We ask at which pressure the mean nearest-neighbour distance of Ta2Nb3As5 (C2/m) reaches 2.573 Å, within 0.003 Å. r2SCAN calculations in the unnamed code answer this. Calculations are available only at 0, 3, 6 and 9 GPa.

A first run at 0 GPa yields 2.596 Å. The value so far is too high. Since pressure usually brings the atoms closer together, the next run uses 3 GPa. It gives 2.575 Å. This value is close enough to 2.573 Å. The search is complete after two runs.